# Screening crystals that contain lanthanum by volume per atom

Among 13 crystals that contain lanthanum, we seek one whose volume per atom is 12.872 Å³, to within 0.600 Å³. Runs in MACE with MACE-MPA-0 give the volume per atom candidate by candidate.

The following list shows the mean atomic mass, known for all candidates.

```json
[
  {"candidate": "NaLaRu2O6 (Amm2)", "mean atomic mass (u)": 46.00},
  {"candidate": "LaYH2O4 (P-1)", "mean atomic mass (u)": 36.73},
  {"candidate": "LaSn2Pb (P4/mmm)", "mean atomic mass (u)": 145.88},
  {"candidate": "LaI (NiAs type)", "mean atomic mass (u)": 132.91},
  {"candidate": "LaGeAs (I-4m2)", "mean atomic mass (u)": 95.49},
  {"candidate": "La2LuYO6 (Cm)", "mean atomic mass (u)": 63.77},
  {"candidate": "La2Si2O7 (C2/m)", "mean atomic mass (u)": 40.54},
  {"candidate": "La2Ta2O9 (C2/m)", "mean atomic mass (u)": 60.29},
  {"candidate": "LaHO2 (P2_1/m)", "mean atomic mass (u)": 42.98},
  {"candidate": "Ba3LaTaAl3O12 (Amm2)", "mean atomic mass (u)": 50.24},
  {"candidate": "La2Y2Sc2O9 (P3m1)", "mean atomic mass (u)": 45.97},
  {"candidate": "LaAgPbTeO6 (F-43m)", "mean atomic mass (u)": 67.76},
  {"candidate": "La3ReO8 (Cmcm)", "mean atomic mass (u)": 60.91}
]
```

The choice follows a trend seen in earlier results for crystals that contain lanthanum. Those with a higher mean atomic mass mostly have a larger volume per atom.

The search begins with La2Si2O7, whose volume per atom is 14.964 Å³. The result exceeds the target. We move to a lower mean atomic mass and pick LaYH2O4 (36.73 u), which gives 12.491 Å³. This crystal is the one the search looks for, and the search ends after two runs.